**Choice of volume per atom for a target pressure in Si (diamond)**

The volume per atom at which the pressure of Si (diamond) equals 0.3 GPa, to within 0.7 GPa, is found by calculations in VASP with BLYP. Only the following settings are available for calculation: 18.629, 19.981, 19.982, 20.166 and 21.169 Å³.

At 18.629 Å³, the first run yields 13.5 GPa.
The current result is too high. It is known that a smaller volume means a higher pressure. The search therefore moves to 19.981 Å³, which yields 5.4 GPa.
A line through the last two points meets the target at about 20.832 Å³. The run at 21.169 Å³, the nearest setting, yields 0.2 GPa.
The deviation from the target 0.3 GPa is within the tolerance. The search ends here.